Screening crystals that contain palladium by transverse speed of sound

There are 10 candidates, all crystals that contain palladium. The goal is a transverse speed of sound of 1.35 km/s, with a tolerance of 0.05 km/s. Calculations use PET-OMat-S in UPET, one crystal at a time.

Known values of the volume per atom, from earlier calculations, are as follows:

| candidate | structure | volume per atom (Å³) |
|---|---|---|
| NiPd3Pt2Si3 | Amm2 | 14.0 |
| MnFe3Pd2Pt2 | P4mm | 14.2 |
| Fe2Co3Pd3 | P4mm | 12.9 |
| Fe2Co2NiPd3 | P2/m | 13.0 |
| PdSnTe2S2 | P2/m | 25.4 |
| BaPd2Sb2 | P4/mmm | 25.9 |
| CoPdRu2 | P4/mmm | 13.4 |
| FeCoNi8PdPt | Pm | 11.7 |
| Sr2Pd3Pt | R-3m | 20.7 |
| Na4PdPt | R-3m | 27.0 |

For crystals that contain palladium, volume per atom and transverse speed of sound tend to move in opposite directions. Earlier results show a larger volume per atom mostly paired with a lower transverse speed of sound. This steers the choice. Candidate one is Sr2Pd3Pt. Result: 1.94 km/s. The result is too high. Next is Na4PdPt, with a larger volume per atom (27.0 Å³). It gives 1.36 km/s. The result matches 1.35 km/s. This crystal is the answer.